The question is which pressure brings the lattice parameter a of CuAg2Sn (P3m1) to 3.0760 Å, within 0.0040 Å. Calculations with SevenNet-0 in SevenNet answer it. The set of possible settings is limited to 0, 2.5, 5 and 7.5 GPa.

Starting at 0 GPa yields 3.1115 Å.

So far the result is too high. Since pressure usually shortens the lattice parameters, the next setting is 5 GPa. It gave 3.0488 Å.

The linear estimate from the last two runs is about 2.8 GPa. The closest setting on offer is 2.5 GPa. The result is 3.0771 Å.

This is within the tolerance. The search ends.